Screening crystals that contain vanadium by maximum atomic spin moment

We looked for a crystal among 9 crystals that contain vanadium whose maximum atomic spin moment is 0.93 μB, within 0.02 μB, calculating one candidate at a time using r2SCAN+SOC in VASP. The crystal structures were relaxed beforehand with r2SCAN, a different method from the one used for the values here. The table lists the density of states near the Fermi level of the candidates, as obtained in earlier calculations.

```
candidate,structure,DOS within 0.2 eV of the Fermi level (states/eV per atom)
SrVO3,cubic perovskite,0.294
MgVN2,P3m1,0.344
VO2,rutile,0.456
VO2,P4_2/mnm,0.461
MgVN2,P6_3/mmc,0.180
VCo,CsCl type,0.512
Sr2VO4,I4/mmm,0.283
Ti3VN4,Pm-3m,0.512
VO,P-62m,0.765
```

The choice is guided by earlier results for crystals that contain vanadium. In these, crystals with a higher density of states near the Fermi level mostly also have a larger maximum atomic spin moment.

First in line is Ti3VN4. Its maximum atomic spin moment is 1.61 μB. That is too high, so a crystal with a lower density of states near the Fermi level comes next: MgVN2 (P6_3/mmc), with a density of states near the Fermi level of 0.180 states/eV per atom. It gives 0.92 μB. This crystal is the one we were looking for, so the search stops here.